**Finding a crystal with a target maximum zone-centre phonon frequency without LO shift among crystals of three elements**

Here the search is over 10 crystals of three elements for a maximum zone-centre phonon frequency without LO shift of 937.2 cm⁻¹, allowing 20.0 cm⁻¹. The calculations are done one at a time with GFN1-xTB in tblite.

From earlier calculations, the bulk modulus of each candidate is already known:

| candidate | structure | bulk modulus (GPa) |
|---|---|---|
| Ti4CN3 | Pmmm | 241.6 |
| WSeS | P-6m2 | 59.3 |
| GaAlP2 | P3m1 | 68.7 |
| Ge4SnC3 | P3m1 | 107.5 |
| Al3Ga4As7 | P1 | 60.9 |
| Al6GaP7 | R3m | 68.3 |
| HfTi3C4 | C2/m | 227.0 |
| B4P3N | R3m | 192.3 |
| Si5SnC6 | P31m | 192.8 |
| Ga5InAs6 | P3m1 | 58.7 |

Earlier results for crystals of three elements suggest that a higher bulk modulus usually goes with a higher maximum zone-centre phonon frequency without LO shift, and we use that to guide the choice.

The first candidate is Ge4SnC3, with a maximum zone-centre phonon frequency without LO shift of 864.0 cm⁻¹. That falls short, so the next candidate is B4P3N, with a higher bulk modulus of 192.3 GPa. Its result is 932.9 cm⁻¹. That is within tolerance, so this crystal is the answer to the search.